MgSiO3 (R-3): setting the volume per atom by pressure

For MgSiO3 (R-3), runs with PBE in Quantum ESPRESSO search for the pressure that brings the volume per atom to 8.68 Å³, within 0.02 Å³. At settings other than 0, 3, 6, 9 and 12 GPa, no runs can be done.

The search begins at 0 GPa, with a result of 9.06 Å³. Next is 3 GPa, chosen because pressure lowers the volume per atom and the value so far is too high. It gives 8.93 Å³.

A straight line through the last two runs reaches the target at about 8.8 GPa. The nearest available setting, 9 GPa, gives 8.68 Å³. The target of 8.68 Å³ is met within the tolerance, and the search is complete after three runs.

Each run named in the text is listed here, earliest first.

```
pressure (GPa)  volume per atom (Å³)
0                               9.06
3                               8.93
9                               8.68
```